This search covers 11 crystals of three elements. The aim is an effective hole mass of 0.8 mₑ, with a tolerance of 0.1 mₑ, and the effective hole mass is computed with mBJ in VASP for one candidate at a time. The crystal structures were relaxed beforehand with r2SCAN, a different method from the one used for these values.

For each candidate, the minimum direct gap is known from previous calculations, as listed below.

```
candidate,structure,minimum direct gap (eV)
BiVO4,Cmmm,0.5
Al3Sb2As,Imm2,1.8
LiNbO3,R-3c,3.4
Zn4CdS5,P3m1,2.8
Ga2AsP,Pmn2_1,2.1
ScNiP,half-Heusler,1.3
GaIn5As6,P31m,0.7
Al3B2P5,R3m,2.1
Zn6Te5S,P31m,2.2
ScInO3,P6_3/mmc,4.2
ZnSe3C,R-3c,1.1
```

Within crystals of three elements, earlier results link a larger minimum direct gap to a larger effective hole mass in most cases. This relation shapes the choice of candidates.

The first candidate is Al3Sb2As, and its effective hole mass comes out as 0.3 mₑ.

The target lies higher, so we went to a crystal with a larger minimum direct gap: Zn4CdS5, at 2.8 eV, which gives 0.9 mₑ.

This is within the tolerance, so this crystal is the one sought.